Pressure required for a target volume per atom in PdIrGe (P6_3/mmc)

At which pressure does the volume per atom of PdIrGe (P6_3/mmc) reach 13.90 Å³, within 0.04 Å³? This is answered with PBEsol calculations in VASP 6.6.1. The available settings are limited to 0, 4, 8 and 16 GPa.

Starting at 0 GPa, the calculation gives 14.33 Å³. The value is too high. Since pressure lowers the volume per atom, the next setting is 8 GPa, which gives 13.88 Å³. The target is 13.90 Å³, and this result is within tolerance. The search ends after two runs.